The question for Bi2SO2 (Pnnm) is at which strain along [001] under uniaxial stress its density reaches 8.964 g/cm³, within 0.004 g/cm³. We answer it with PET-MAD-S 1.6 calculations in UPET 0.3.1. Keep in mind that the calculations can only be done at -0.5, 0, +0.5 and +1 %.

The first run, at 0 %, gives 8.934 g/cm³.

So far the result is too low. We know that stretching a crystal usually lowers its density, so that points to −0.5 % as the next setting. It gives 8.963 g/cm³.

The search ends here, since this is within the tolerance. Total: two runs.